### Searching among films with (001) faces for a target electron affinity

The task is to find, among 13 films with (001) faces, a crystal whose electron affinity is 0.83 eV to within 0.10 eV. Candidates are computed one by one with PBE in ABINIT.

We already have the band gap for each candidate from previous calculations:

| candidate | crystal structure | film | band gap (eV) |
|---|---|---|---|
| MgS(001) | – | 10 Å, Mg at the surface | 2.91 |
| Al2O3(001) | C2/m | 5.5 Å | 2.97 |
| Si(001) | diamond | 5.5 Å, H-capped | 2.02 |
| KF(001) | rock salt | 16.3 Å | 5.18 |
| MgCdS2(001) | – | 10 Å, Cd at the surface | 0.35 |
| GaN(001) | rock salt | 8.5 Å | 0.24 |
| CaMgS2(001) | – | 10 Å, Ca at the surface | 2.60 |
| LiAlO2(001) | P4_12_12 | 4.7 Å | 3.49 |
| KBH4(001) | F-43m | 10.0 Å | 5.76 |
| HfSi2O6(001) | – | 8 Å, Hf at the surface | 1.01 |
| Sc2AlN3(001) | I4/mmm | 13.1 Å | 0.17 |
| AgBr(001) | rock salt | 11.7 Å | 0.94 |
| RbH(001) | rock salt | 6.0 Å | 2.80 |

For films with (001) faces, previous results suggest that the electron affinity is mostly smaller where the band gap is larger. The choice is guided by this.

1. The search begins with HfSi2O6(001), which gives 1.53 eV.
2. Too high. The next candidate, CaMgS2(001), has a larger band gap (2.60 eV) and gives 1.97 eV.
3. The result for CaMgS2(001) runs against the guide and away from the target, which shows that the band gap alone does not settle the matter. The search continues. To bring the value down, we pick LiAlO2(001), whose band gap of 3.49 eV is larger. This yields 2.56 eV.
4. The result for LiAlO2(001) moved away from the target, against the rule of thumb, so the band gap is evidently not all that counts. We continue the search. To bring the value down, we pick KBH4(001), whose band gap of 5.76 eV is larger. This yields 0.92 eV.

So this crystal is the answer, matching 0.83 eV closely enough.